Among 11 crystals that contain arsenic, one with a shear modulus of 41 GPa (tolerance 1 GPa) is wanted. Candidates are calculated singly with PBEsol in the unnamed plane-wave code.

Earlier calculations give the following values of mean nearest-neighbour distance for the candidates.

```
candidate     structure  mean nearest-neighbour distance (Å)
WSiAs            P4/nmm                                 2.55
AlInAsP            P3m1                                 2.47
Ca3GeAs           Pm-3m                                 2.94
Ga5SbAsP3           R3m                                 2.40
Ga4SbAs2P         P-42m                                 2.44
Al5Ga3Sb4As4         Cm                                 2.52
Al3Ga5As4P4          Cm                                 2.38
Lu2VAsO8          I-4m2                                 1.79
In4As3P            Amm2                                 2.59
CdSiAs2           I-42d                                 2.43
AlGaAsP              Pm                                 2.38
```

Among crystals that contain arsenic, a larger mean nearest-neighbour distance has mostly gone with a lower shear modulus in earlier results. The search uses this to pick candidates.

We start with CdSiAs2. Its shear modulus comes out as 32 GPa. Since the value is too low, we choose Al3Ga5As4P4, whose mean nearest-neighbour distance is smaller at 2.38 Å. The result is 46 GPa. Since the value is too high, we choose Ga5SbAsP3, whose mean nearest-neighbour distance is larger at 2.40 Å. The result is 41 GPa. This crystal meets the target of 41 GPa within tolerance, so the search stops.